# Tuning the volume per atom of AlAgTe2 (Amm2) by pressure

We searched for the pressure that brings the volume per atom of AlAgTe2 (Amm2) to 24.746 Å³ within 0.060 Å³, calculating each setting with PBE+D3(BJ) in the unnamed plane-wave code. The available runs are restricted to 0, 0.5, 1 and 2 GPa, and intermediate settings were not computed.

At 0.5 GPa, the starting point, the result is 25.684 Å³.

Given that pressure lowers the volume per atom, a value that is too high points toward 1 GPa, and the run there gave 25.347 Å³.

From a straight line through the two latest points, the target should lie at about 1.89 GPa. The closest setting, 2 GPa, gives 24.772 Å³.

The target, 24.746 Å³, is thus reached within the tolerance after three runs, and the search ends.

Taken together, the runs described above are shown in the table below in the sequence in which they were done.

<table>
<tr><th>pressure (GPa)</th><th>volume per atom (Å³)</th></tr>
<tr><td>0.5</td><td>25.684</td></tr>
<tr><td>1</td><td>25.347</td></tr>
<tr><td>2</td><td>24.772</td></tr>
</table>